## Adjusting pressure to reach a target lattice parameter c for NiRuSi2 (P4/mmm)

The question is which pressure brings the lattice parameter c of NiRuSi2 (P4/mmm) to 5.503 Å, within 0.002 Å. It is answered by PBEsol calculations carried out with VASP. Runs are available at 0, 1.5, 3 and 6 GPa and at no intermediate or further settings.

The first calculation is done at 0 GPa and gives 5.514 Å.

Because pressure usually shortens the lattice parameters, a value that is too high indicates which side to search. The next setting was 1.5 GPa, and the result was 5.503 Å. This meets the target within the tolerance. The search stops here, with two runs made in total.